**Ba3ZnP2S (P4/mmm): finding the pressure that gives a chosen lattice parameter c**

For Ba3ZnP2S (P4/mmm), the lattice parameter c depends on the pressure. Runs with PBE in Quantum ESPRESSO are used to find where it equals 10.81 Å, within 0.01 Å. Calculations can be run only at the settings 0, 0.5, 1 and 1.5 GPa.

We begin at 0 GPa. The result is 10.91 Å. At this stage the value is too high. Because pressure usually shortens the lattice parameters, the search moves to 0.5 GPa. The result is 10.86 Å. A linear estimate from the last two runs puts the target near 1.00 GPa. We run at 1 GPa, the closest available setting, and obtain 10.81 Å. The tolerance is satisfied. The search therefore ends.

All of these runs are collected in the following table. They appear in the order in which they were carried out.

| pressure (GPa) | c (Å) |
|---|---|
| 0 | 10.91 |
| 0.5 | 10.86 |
| 1 | 10.81 |